Finding the share of Se replaced by Te at which CdSe (wurtzite) reaches a given lattice parameter b

At what share of Se replaced by Te does the lattice parameter b of CdSe (wurtzite) reach 7.96 Å, to within 0.03 Å? We answer this with calculations using bond-order in LAMMPS 22 Jul 2025. We are restricted to the settings 0, 25, 50, 75 and 100 %, and no other runs can be performed.

A first calculation at 0 % yields 7.40 Å. The first run sat at the very edge of the available settings, and its value came out too low. That leaves only one direction in which to move, so the next run uses 25 %. The result is 7.53 Å. The value moved the right way, though not far enough. A run further on, at 75 %, gives 7.79 Å. We are closer but not yet there, so we continue in the same direction to 100 %, where we find 7.94 Å. The run at 100 % gives 7.94 Å, which is close enough to 7.96 Å, so the search ends after four runs.